Which of 10 crystals of space group P3m1 has an effective hole mass of 1.250 mₑ, within 0.050 mₑ? We calculate the effective hole mass with PBE in Quantum ESPRESSO, one candidate at a time. Before these calculations, the structures had been relaxed with another method, PBEsol.

From earlier calculations, the candidates have the following values of band gap.

| candidate | band gap (eV) |
|---|---|
| Sc2BN3 | 2.144 |
| Al2InP3 | 1.294 |
| Al2InAs3 | 0.840 |
| GaBP2 | 0.335 |
| TiGeC2 | 1.377 |
| LuScO3 | 3.761 |
| Al2InSb3 | 0.678 |
| ZnCdHgS3 | 0.551 |
| RbLiS2 | 1.445 |
| YScN2 | 1.254 |

In earlier results for crystals of space group P3m1, the band gap and the effective hole mass mostly rise together, so a larger band gap points to a larger effective hole mass. This guides the choice.

1. We begin with Al2InP3. Its effective hole mass comes out as 0.307 mₑ.
2. Too low. The next choice is Sc2BN3, with a larger band gap of 2.144 eV, and it yields 2.301 mₑ.
3. The linear estimate from the last two results is a band gap of about 1.696 eV. The closest remaining candidate is RbLiS2, with 1.445 eV, and it yields 1.456 mₑ.
4. The value lies above the target. We therefore choose a crystal with a smaller band gap, namely TiGeC2 (1.377 eV), which gives 1.304 mₑ.

The search ends without finding the crystal. As the rule guiding the search and the results so far suggest, its band gap should be between 1.294 eV and 1.377 eV. No candidate that has not yet been tried lies in this interval. Of the crystals computed, TiGeC2 gave the closest value, 1.304 mₑ.